The target is a mean nearest-neighbour distance of 2.83 Å for Nb (bcc), within 0.01 Å. To find the pressure that gives it, runs with PBEsol in ABINIT were made. At present, runs can be set up at 0, 4, 8 and 12 GPa only.

A first run at 8 GPa results in 2.80 Å.
So far the value is too low. Since pressure usually brings the atoms closer together, the next setting lies on the side that corrects this, and 0 GPa gives 2.83 Å.
With this, the search is complete after two runs.